Crystals that contain silicon: looking for a suitable maximum zone-centre phonon frequency without LO shift

The question was which of 11 crystals that contain silicon has a maximum zone-centre phonon frequency without LO shift of 315.9 cm⁻¹, to within 30.0 cm⁻¹. I calculated the maximum zone-centre phonon frequency without LO shift for one candidate at a time with RPBE in VASP. The table below gives the mean nearest-neighbour distance for each candidate, taken from earlier calculations.

| candidate | structure | mean nearest-neighbour distance (Å) |
|---|---|---|
| MgSiSbN | P3m1 | 2.0676 |
| SiC3 | P-4m2 | 1.7055 |
| HfSi | Cmmm | 2.7322 |
| MgSiN2 | P3m1 | 1.8025 |
| Pt2Si | I4/mmm | 2.5023 |
| SiGe7 | Pmm2 | 2.4891 |
| GaAuSi | half-Heusler | 2.6642 |
| RuSi | CsCl type | 2.5535 |
| TaSi | rock salt | 2.5888 |
| GaAgSi | half-Heusler | 2.6749 |
| SiC | zinc blende | 1.9044 |

Within crystals that contain silicon, earlier results point to a lower maximum zone-centre phonon frequency without LO shift for those with a larger mean nearest-neighbour distance in most cases, so I used that as a guide.

MgSiSbN was calculated first and gave a maximum zone-centre phonon frequency without LO shift of 834.4 cm⁻¹. That is too high, so the next candidate had a larger mean nearest-neighbour distance: GaAuSi, at 2.6642 Å. It gave 179.2 cm⁻¹. Drawing a straight line through the two latest results gives about 2.5397 Å for the mean nearest-neighbour distance. RuSi, at 2.5535 Å, is the nearest of the remaining crystals, and its result was 216.4 cm⁻¹. Too low, so I moved to a crystal with a smaller mean nearest-neighbour distance, namely SiGe7 (2.4891 Å), which gave 362.5 cm⁻¹. Going by a straight line through the last two results, the target should lie at a mean nearest-neighbour distance near 2.5096 Å. I chose Pt2Si (2.5023 Å), the closest of those not yet tried, and got 313.9 cm⁻¹. So the answer is Pt2Si, at 313.9 cm⁻¹, found in five runs.